### Screening films that contain germanium for a target work function

We search 9 films that contain germanium for a work function of 4.19 eV. The tolerance is 0.02 eV. Candidates are calculated one after the other with PBEsol in the unnamed code. Earlier calculations provide the following values of mean nearest-neighbour distance.

| candidate | crystal structure | film | mean nearest-neighbour distance (Å) |
|---|---|---|---|
| MoSiGe(110) | I4mm | 6.9 Å | 2.56 |
| NiPt5SiGe3(010) | Amm2 | 6.9 Å | 2.40 |
| Si4Ge6SnPb(010) | Cm | 6.1 Å | 2.47 |
| PdPtSiGe(001) | P2_1/m | 6.1 Å | 2.42 |
| TiGe2(100) | Fddd | 3.7 Å | 2.52 |
| Pd4Si3Ge(001) | – | 12 Å, Ge at the surface | 2.42 |
| WSiGe(0001) | P3_212 | 8.9 Å | 2.50 |
| HfSi2Ge2SnN8(100) | – | 14 Å, Hf at the surface | 1.81 |
| Pt4SiGe2C(001) | – | 11 Å, C at the surface | 2.20 |

For films that contain germanium, mean nearest-neighbour distance and work function mostly move in opposite directions in earlier results. A larger mean nearest-neighbour distance therefore suggests a smaller work function.

For TiGe2(100), the first candidate, the work function is 4.07 eV. Below the target, the search moves to a smaller mean nearest-neighbour distance and takes PdPtSiGe(001) (2.42 Å). This gives 4.48 eV. A linear estimate from the last two results points to a mean nearest-neighbour distance near 2.49 Å. The closest remaining candidate is WSiGe(0001) (2.50 Å). Its result is 4.40 eV. The search found no matching crystal. Judging by the results and the guiding rule, the wanted mean nearest-neighbour distance lies between 2.50 Å and 2.52 Å. The untried candidates all fall outside these limits. Of the computed crystals, TiGe2(100) came nearest, at 4.07 eV.